## Determination of the pressure at which CsF (rock salt) attains a prescribed effective hole mass

For CsF (rock salt), the pressure is sought at which the effective hole mass amounts to 1.54 mₑ, with a tolerance of 0.01 mₑ. Calculations with PBEsol in Quantum ESPRESSO serve to find it. The settings open to calculation are restricted to 0, 1, 2 and 3 GPa.

The first run, at 0 GPa, gives 1.80 mₑ. The first run was made at the outermost setting available, and the value it gave lies above the target. Only settings on one side therefore remain, and the next run is made at 2 GPa, which gives 1.61 mₑ. From a straight line through the two most recent results, the target is expected at about 2.7 GPa. At 3 GPa, the closest setting available, 1.54 mₑ is obtained. The tolerance is thereby met, and no further runs are needed.